At which biaxial strain in the (001) plane does the mean nearest-neighbour distance of Fe5Co3Ni2 (Cmmm) come to 2.462 Å, within a tolerance of 0.001 Å? To answer this, a series of PBEsol calculations was run in VASP 6.6.1. Calculations are available only at -1, 0, +1 and +2 %, so the answer can be given only in terms of these settings.

Starting at 0 %, the first run returns 2.455 Å. This value is below the target, and to find out which way to proceed a second run is made at −1 %, which gives 2.462 Å. The result is thus within the tolerance, which concludes the search after two runs.